# Which pressure gives SiGe5 (I-4m2) the wanted lattice parameter c

To find the pressure that gives SiGe5 (I-4m2) a lattice parameter c of 16.5025 Å within 0.0100 Å, I ran LDA calculations in CP2K. Runs are possible only at 0, 1.5, 3 and 4.5 GPa.

I started at 0 GPa, which gives 16.6063 Å.

The value so far is too high. Since pressure usually shortens the lattice parameters, the next run was 1.5 GPa, which gave 16.5041 Å.

The result is within the tolerance. The search is finished after two runs.